This search varies the biaxial strain in the (001) plane for Na3ScF6 (P2_1/c). The target is a band gap of 6.908 eV, give or take 0.010 eV. The calculations use PW91 in SIESTA. All structures come from an earlier relaxation with PBEsol. Calculations can be done for -2, -1, 0, +1 and +2 % and for no other setting.

First run: at 0 %, the value is 7.091 eV. This is too high. One run does not show which way to go. A second run at −2 % gives 7.195 eV. The last change made things worse. We switch to the other side and try +1 %. There the value is 7.004 eV. A linear estimate from the last two runs points to about +2.5 %. We run at +2 %, the closest setting available. The result is 6.907 eV. This falls within the tolerance of the target value, 6.908 eV. The search ends after four runs.